# ZnS (zinc blende): matching a target mean nearest-neighbour distance by varying the biaxial strain in the (001) plane

We searched for the biaxial strain in the (001) plane that gave ZnS (zinc blende) a mean nearest-neighbour distance of 2.2911 Å, within 0.0010 Å. The calculations used LDA in VASP 6.6.1. We could run the calculations at -2, -1, 0, +1 and +2 % and at no other settings.

At 0 %, the first run gave 2.2971 Å.

So far the result was too high. It is known that stretching a crystal usually moves its atoms apart. That pointed to −1 % as the next setting. The run gave 2.2911 Å. The result was close enough to the target of 2.2911 Å. The search ended after two runs.